The electron affinity of films that contain indium and a search for a target value

This search covers 16 films that contain indium. The target electron affinity is 2.9 eV, with a tolerance of 0.1 eV. One candidate at a time is calculated with PBE, using CP2K. Before these calculations, the structures were relaxed with another method. That method was PBEsol. We already have the band gap of each candidate from earlier calculations. The values are as follows.

\begin{tabular}{lrrr}
\hline
candidate & crystal structure & film & band gap (eV) \\
\hline
KInS2(110) & I-42d & 7.6 Å & 2.132 \\
ScAl2InN4(11-20) & P3m1 & 6.6 Å & 1.567 \\
Sc2AlIn2N5(100) & – & 9 Å, Al at the surface & 0.232 \\
AlIn2Sb2As(100) & Imm2 & 8.8 Å & 0.849 \\
GaIn4As4P(010) & Imm2 & 8.4 Å & 0.814 \\
AlIn2SbAs2(11-20) & P3m1 & 4.3 Å & 1.536 \\
In2AsP(11-20) & R3m & 6.3 Å & 0.504 \\
Li2ScInO4(100) & I-4m2 & 4.2 Å & 2.492 \\
Ga3In2As5(100) & C2 & 18.5 Å & 0.869 \\
AlGaInSb3(100) & Imm2 & 8.9 Å & 0.665 \\
In2SbP(11-20) & R3m & 8.8 Å & 0.946 \\
In3AsP2(11-20) & P3m1 & 6.3 Å & 0.550 \\
In3As2N(100) & Imm2 & 4.0 Å & 1.575 \\
Al2GaInP4(11-20) & R3m & 7.9 Å & 1.404 \\
AlGaInN3(010) & Cm & 6.5 Å & 1.279 \\
ScIn2Cu3O6(010) & C2/m & 9.8 Å & 0.619 \\
\hline
\end{tabular}

For films that contain indium, earlier results link band gap and electron affinity. When the band gap is larger, the electron affinity is mostly smaller. This guides the search. Al2GaInP4(11-20) is the first candidate. It gives an electron affinity of 4.3 eV. This result is too high. A crystal with a larger band gap is tried next. That is KInS2(110), with a band gap of 2.132 eV. It gives 2.9 eV. This is within the tolerance of the target. This crystal is the one we were looking for.